## Identifying, among crystals that contain bismuth, a crystal with a specified volume per atom

To find a crystal with a volume per atom of 34.50 Å³, within 0.60 Å³, among 13 crystals that contain bismuth, the candidates are calculated successively with rVV10 in the unnamed code. The following table lists the candidates together with their known mean atomic mass.

```
candidate,structure,mean atomic mass (u)
BiSbTeSe2,Cm,123.26
GeSnBi2Sb2S8,R3m,79.24
Bi2Se3,Pnma,130.97
Bi4Te2Se3S,Pm,136.01
VGe2BiS5,P3m1,62.83
BiTeI,P6_3mc,154.49
InBiTe3,Cm,141.32
BiBrO,P4/nmm,101.63
InBiSe3,R3m,112.14
Bi4Te4SeS,P2/m,145.74
Au2Bi2PNCl2,R3m,115.97
Bi3SbTe6,Pm,151.43
GeSnBi4Te8,P-1,146.29
```

The choice is guided by a trend in earlier results for crystals that contain bismuth: those with a higher mean atomic mass mostly show a larger volume per atom. The first calculation, for GeSnBi2Sb2S8, gives a volume per atom of 25.28 Å³. Since the value falls short of the target, the next candidate should have a higher mean atomic mass. The choice falls on BiSbTeSe2 (123.26 u), which gives 31.02 Å³. On a linear estimate, the target should be met at a mean atomic mass near 149.95 u. Bi3SbTe6, with a mean atomic mass of 151.43 u, is the nearest of the remaining crystals and gives 35.69 Å³. A straight line through the last two results places the target at a mean atomic mass of about 144.25 u. Of the remaining candidates, Bi4Te4SeS comes closest, with 145.74 u, and gives 33.43 Å³. The last two results, joined by a straight line, point to a mean atomic mass of about 148.43 u. This is best matched among the remaining candidates by GeSnBi4Te8 (146.29 u), for which the value is 34.78 Å³. This crystal is therefore the one sought, and the search ends.